I wanted one of 14 point defects in crystals that contain selenium with a change in volume per atom of 2.087 %, within 0.090 %. The candidates were calculated one by one with PET-MAD-S 1.6 in UPET.

The table below lists the distance to the site's neighbours of each candidate, as known from earlier calculations.

| candidate | crystal structure | defect | mean distance to neighbours (Å) |
|---|---|---|---|
| Cd3HgSe4 | P3m1 | Ga-doped, cell of 32 atoms | 2.484 |
| Cu2SeBr | R3m | 25% Cl | 2.394 |
| GeSn2Te2Se | Cm | 25% I | 3.230 |
| Cd5HgSe4S2 | P3m1 | 5% In | 2.592 |
| HgSe | zinc blende | Au-doped, cell of 32 atoms | 2.582 |
| SnPb4SeS4 | R3m | 8.33% Sb | 2.919 |
| Ir2Se3 | Pbcn | 6.25% Co | 2.448 |
| Pb2SeS | R-3m | 14.3% P, +1.5% biaxial strain in the (0001) plane | 2.924 |
| Ga2In3Te3Se2 | C2/m | 16.7% Br | 3.120 |
| Zn2TeSe | P2 | Br-doped, cell of 24 atoms | 3.007 |
| Cu3PSe4 | Pmn2_1 | S-doped, cell of 32 atoms | 2.251 |
| Zn5Te3Se2 | R3m | Ga-doped, cell of 30 atoms | 2.633 |
| Cu3SbSe4 | I-42m | Br-doped, cell of 32 atoms | 2.688 |
| Cd3Hg2SeS4 | R3m | 12.5% In | 2.510 |

Earlier results for point defects in crystals that contain selenium show that a larger distance to the site's neighbours mostly goes with a larger change in volume per atom, so that's a useful guide for picking the next candidate.

First up: Au-doped HgSe, with a change in volume per atom of -1.007 %.

That's too low, so next is a crystal with a larger distance to the site's neighbours: Ga2In3Te3Se2 with 16.7% Br, at 3.120 Å. It gives 2.110 %.

This one meets the target of 2.087 %, so the search ends here after two runs.